# Finding the uniaxial strain along z at which Cu3N (Pm-3m) reaches a target energy above the undeformed crystal

We determine at what uniaxial strain along z the energy above the undeformed crystal of Cu3N (Pm-3m) comes to 6.6 meV/atom within a tolerance of 0.3 meV/atom. The calculations are carried out with LDA in the unnamed plane-wave code. The setup permits computations at +0.6, +1.2, +1.8 and +2.4 %, and no further settings are included in the series.

We begin at +1.8 %, where the calculation yields 3.8 meV/atom. As the current result is too low and the energy rises as the crystal is deformed further, the search continues on the side this indicates, with +2.4 %. That run gives 6.7 meV/atom. This lies within the tolerance around the target of 6.6 meV/atom, so the search ends here after two runs.